The pressure at which the density of Y2ScAlN4 (P2/m) comes to 5.21 g/cm³, within 0.01 g/cm³, is sought. Calculations were performed with r2SCAN in VASP. No settings other than 0, 2, 4 and 6 GPa were considered in the calculations.

A first run is made at 0 GPa. It gives 5.16 g/cm³.

The next run used 4 GPa, which gave 5.26 g/cm³. This setting was chosen on the side indicated by physics, since pressure raises the density and the preceding value was too low.

The last two runs, joined by a straight line, place the target at about 2.0 GPa. At 2 GPa, the nearest setting available, 5.21 g/cm³ is obtained.

The deviation from the target is within the tolerance. The search was therefore closed.